For AlB3N4 (P-4m2), what biaxial strain in the (110) plane gives a volume per atom of 6.898 Å³ within 0.030 Å³? Calculations with LDA, done in VASP, will tell us. The calculations can only be run at the following settings: -3, -1.5, 0, +1.5 and +3 %.

A first run at 0 % returns 6.779 Å³.

The result so far is too low. Since stretching a crystal usually gives it more volume, the next setting should lie on the side that corrects this, so we ran +1.5 %, which gave 6.910 Å³.

That is close enough to the target of 6.898 Å³, and no further runs were needed. In total the search took two runs.

An interpolation between the runs suggests that about +1.36 % would give exactly 6.898 Å³.